**Finding a target substitution energy among copper-doped crystals**

Using PBEsol in the unnamed code, I compute the substitution energy of one candidate after another among 10 copper-doped crystals until one is at 0.579 eV to within 0.100 eV.

Here is the distance to the site's neighbours of each candidate, as known from earlier work:

```
candidate   crystal structure                      defect  mean distance to neighbours (Å)
Ta3Au                   Pm-3n  Cu-doped, cell of 32 atoms                            2.819
CaF2                 fluorite  Cu-doped, cell of 24 atoms                            2.280
NiO                      R-3m  Cu-doped, cell of 28 atoms                            2.124
Nb3Au2                 I4/mmm  Cu-doped, cell of 25 atoms                            2.967
Mg3Zn2CdO6               P31m  Cu-doped, cell of 36 atoms                            1.969
ZnGeN2                 Pna2_1  Cu-doped, cell of 32 atoms                            2.021
Al2Ni3                 P4/mmm  Cu-doped, cell of 40 atoms                            2.608
LaGa2PtIr                Cmme  Cu-doped, cell of 30 atoms                            2.447
V3Co                    Pm-3n  Cu-doped, cell of 32 atoms                            2.597
ZrAg5                  P4/mmm  Cu-doped, cell of 24 atoms                            2.883
```

I go by a trend among copper-doped crystals: a larger distance to the site's neighbours usually comes with a lower substitution energy. First run: Cu-doped ZrAg5, with a substitution energy of 0.235 eV. That is too low, so next is a crystal with a smaller distance to the site's neighbours: Cu-doped Ta3Au, at 2.819 Å. It gives 0.560 eV. This is within tolerance, so the search ends here after two runs.